Thickness of a film with (110) faces as a means to set the minimum direct gap of BaS (rock salt)

This section finds the thickness of a film with (110) faces at which BaS (rock salt) has a minimum direct gap of 2.4 eV, within 0.1 eV. The runs use LDA in VASP 6.6.1. The available runs are limited to 4.4, 8.9, 13.3 and 17.8 Å.

The search starts at 8.9 Å. This gives 2.0 eV.

The result is too low, but one run cannot show which way to move. A second run at 4.4 Å gives 2.4 eV.

The result is close enough to the target. The search took two runs.